In this exercise we look among 12 crystals that contain tantalum for one with a formation energy of -2.7658 eV/atom, within 0.1000 eV/atom. The formation energy is calculated for one candidate at a time with PBEsol in the unnamed plane-wave code.

The following table shows the mean nearest-neighbour distance for each candidate, as obtained in earlier calculations.

```
candidate    structure  mean nearest-neighbour distance (Å)
Li2TaNbSe6          R3                                2.481
Ta3NbO10            Cm                                1.929
HfTaC2           P-3m1                                2.285
Ta4Al3          P6/mmm                                2.630
ZrTa5Si3C3          Cm                                2.264
TaNbSi2          P-6m2                                2.476
HfTaNbC3          I4mm                                2.225
Ta2WMoN4          Amm2                                2.185
Ta4Cu3          P6/mmm                                2.553
TaNbO5          Pmn2_1                                1.879
Ta2W3Si5Ge5         Cm                                2.641
TaMoCN          P4/mmm                                2.167
```

We can guide the search with a trend seen in earlier results for crystals that contain tantalum: where the mean nearest-neighbour distance is larger, the formation energy is mostly higher as well.

Our first choice is TaNbSi2. Its formation energy is 0.1970 eV/atom. Because the value is above the target, we look for a smaller mean nearest-neighbour distance and take TaNbO5 (1.879 Å). Its result is -2.7878 eV/atom. This crystal is therefore the one we were looking for, and the search ends here.